**A search of crystals of four elements for a specified volume per atom**

Among 10 crystals of four elements, one is sought whose volume per atom equals 13.731 Å³ within 0.300 Å³. The candidates are calculated one after the other with PBE in CP2K 2026.2. The table below lists the mean atomic mass of each candidate, which is already known.

| candidate | mean atomic mass (u) |
|---|---|
| CaAuPdSi2 (I-4m2) | 79.93 |
| ZrTi2SiO8 (P-1) | 28.59 |
| Na2Ta2S5O (I4/mmm) | 58.42 |
| Hf3Fe3GePb2 (P-6) | 132.23 |
| Ba2HfPbO6 (Fm-3m) | 75.63 |
| HfNiSi2Ge2 (F222) | 73.10 |
| V2InTlO6 (R-3) | 51.71 |
| BaCaNb2O6 (P4/mmm) | 45.92 |
| TiWSiC (R3m) | 67.95 |
| AlInCu2O4 (P-3m1) | 41.61 |

Earlier results for crystals of four elements show that those with a higher mean atomic mass mostly have a larger volume per atom. This guides the choice of candidates.

Starting with Hf3Fe3GePb2, the calculated volume per atom is 18.501 Å³.

The result lies above the target. The next choice is therefore CaAuPdSi2, whose mean atomic mass of 79.93 u is lower. Its result is 18.429 Å³.

The value is too high. Taking BaCaNb2O6 next, whose mean atomic mass is 45.92 u and thus lower, gives 13.696 Å³.

This crystal therefore satisfies the condition, and the search ends after three runs.